We look for the strain along [010] under uniaxial stress that brings the minimum direct gap of Al2Ga2AsP3 (Fmm2) to 1.62 eV (tolerance 0.01 eV), calculating with PBE in VASP. The available settings are -1, 0, +1 and +2 %, and no others.

A first run at +1 % comes out at 1.47 eV. That is too low. One run alone does not tell which way to go, so the next is at -1 %. It gives 1.61 eV. With 1.61 eV at -1 %, the target is met after two runs.